A target linear thermal expansion coefficient at 300 K among crystals of space group Pm-3n

The question is which of 12 crystals of space group Pm-3n has a linear thermal expansion coefficient at 300 K of 8.0 ×10⁻⁶/K, within 0.2 ×10⁻⁶/K. The linear thermal expansion coefficient at 300 K is calculated one candidate at a time with PET-OMAD-S in UPET.

The candidates and their shear moduli, known from earlier calculations, are shown in the table below.

```
candidate  shear modulus (GPa)
Ti3Pt                       74
V3Sb                        85
Mo3Ge                      122
Ta3Au                       68
Ti3Hg                       73
Nb3Os                       92
GaMo3                      122
Zr3Au                       60
AlMo3                      133
Zr3Hg                       54
Nb3Sb                       83
W3Si                       129
```

Among crystals of space group Pm-3n, a higher shear modulus mostly goes with a smaller linear thermal expansion coefficient at 300 K. The search uses this rule to choose the next candidate.

1. We start with GaMo3. The calculation gives 6.5 ×10⁻⁶/K.
2. The result falls short of the target. So we choose Nb3Os, whose shear modulus is lower at 92 GPa. Its result is 5.1 ×10⁻⁶/K.
3. The result for Nb3Os moved away from the target, against the rule of thumb. So shear modulus is not all that counts. As the result falls short of the target, the next candidate should have a lower shear modulus. Zr3Hg, at 54 GPa, is chosen and yields 9.6 ×10⁻⁶/K.
4. The target is estimated at a shear modulus of about 68 GPa by a straight line through the last two points, and Ta3Au, with 68 GPa, is the closest remaining choice. It gives 8.0 ×10⁻⁶/K.

This crystal fulfils the target of 8.0 ×10⁻⁶/K. The search is complete.